Here 9 point defects in crystals that contain tungsten are searched for a substitution energy of 2.26 eV, within 0.10 eV, with one candidate at a time calculated by r2SCAN+SOC in the unnamed plane-wave code.

For each candidate, earlier calculations give the distance to the site's neighbours shown in the table.

| candidate | crystal structure | defect | mean distance to neighbours (Å) |
|---|---|---|---|
| WN | WC type | Cd-doped, cell of 36 atoms | 2.3433 |
| W2MoSi6 | C222 | Nb-doped, cell of 36 atoms | 2.6305 |
| Ta15W | Pm-3m | Zr-doped, cell of 32 atoms | 2.9429 |
| WSi4C5 | R3m | V-doped, cell of 40 atoms | 1.9650 |
| WSi2 | I4/mmm | Rh-doped, cell of 48 atoms | 2.6167 |
| WMoO6 | P4cc | Nb-doped, cell of 32 atoms | 1.9216 |
| W | bcc | Na-doped, cell of 32 atoms | 2.7857 |
| W2B | I4/mcm | Re-doped, cell of 24 atoms | 2.7518 |
| Ti3WC4 | R-3m | Zr-doped, cell of 32 atoms | 2.2426 |

Earlier results for point defects in crystals that contain tungsten show that those with a larger distance to the site's neighbours mostly have a higher substitution energy, which guides the choice among these candidates.

First comes Cd-doped WN, with a substitution energy of 0.37 eV. The value falls short, so the choice falls on a larger distance to the site's neighbours: Na-doped W (2.7857 Å) yields 3.85 eV. On a straight line through the two latest results, the target lies near a distance to the site's neighbours of 2.5836 Å. Among the remaining candidates, Rh-doped WSi2 (2.6167 Å) is closest and yields 2.23 eV. Since this is within the tolerance of the target value, this crystal is the one that was looked for, found after three runs.